Calculations with PET-OMAD-S in UPET 0.3.1 were run on 12 crystals that contain antimony, one at a time, to find one whose entropy at 298 K reached 37.7 J/(K·mol of atoms) within 0.4 J/(K·mol of atoms).

Values of volume per atom from earlier calculations, one per candidate:

| candidate | structure | volume per atom (Å³) |
|---|---|---|
| ScPdSb | half-Heusler | 20.76 |
| Y4Sb3P | Pm-3m | 27.01 |
| Mg4Ag3AuSb4 | P-43m | 22.55 |
| AlGa3Sb4 | P-4m2 | 28.67 |
| K3NaMg4Sb4 | I4mm | 30.18 |
| AlIn3Sb4 | P-43m | 33.08 |
| InAlSb2 | P-4m2 | 31.72 |
| Ga3SbP2 | P3m1 | 22.67 |
| KSnSb | P6_3mc | 35.57 |
| YScSb2 | P4/mmm | 26.66 |
| TaNb3Ru4Sb4 | P-43m | 19.13 |
| Ga2SbP | P3m1 | 24.05 |

Previous results for crystals that contain antimony had shown that the entropy at 298 K was mostly higher where the volume per atom was larger. This was used to pick candidates.

The first crystal calculated was Ga2SbP, with a result of 33.3 J/(K·mol of atoms). Since the value was too low, the next candidate needed a larger volume per atom. AlGa3Sb4, at 28.67 Å³, was run and gave 37.6 J/(K·mol of atoms). The value fell within the tolerance, so the search ended with this crystal.